The task is to find the share of Zn replaced by Cd that gives ZnSe (P6_222) a lattice parameter a of 4.074 Å. The result may differ from the target by 0.010 Å. Each run uses HSE06 in the unnamed code. The available settings are limited to 0, 33.3, 66.7, 83.3 and 100 %.

The first run is at 0 %. It gives 3.982 Å. The first run was made at a setting at one end of the range, and its value was too low, so only settings on one side remain. The next run therefore uses 66.7 %, which gives 4.140 Å.

A straight line through the last two runs reaches the target at about 39 %. The nearest available setting is 33.3 %. It gives 4.078 Å. This is within the tolerance of the target. The search stops here.